The task is to find, among 11 crystals of space group P6_3/mmc, a crystal with a density of 7.41 g/cm³ within 0.60 g/cm³. We calculate one candidate after another with RPBE, using VASP.

For every candidate, the mean atomic mass is already known. The table shows these values.

\begin{tabular}{lr}
\hline
candidate & mean atomic mass (u) \\
\hline
Be & 9.0 \\
Na & 23.0 \\
Pb & 207.2 \\
Sb & 121.8 \\
Re & 186.2 \\
Na3Bi & 69.5 \\
Zn & 65.4 \\
Cs & 132.9 \\
Sc & 45.0 \\
V & 50.9 \\
Au & 197.0 \\
\hline
\end{tabular}

Among crystals of space group P6_3/mmc, a higher mean atomic mass mostly goes with a higher density, according to earlier results. This guides which candidate I pick next. We begin the search with Au. Its density comes out as 17.69 g/cm³. To bring the result down, we look for a crystal with a lower mean atomic mass. Na3Bi, at 69.5 u, gives 3.46 g/cm³. A straight line through the last two results places the target at a mean atomic mass of about 104.9 u. Of the remaining candidates, Sb comes closest (121.8 u), and it gives 7.23 g/cm³. That is close enough to 7.41 g/cm³, and the search ends with this crystal.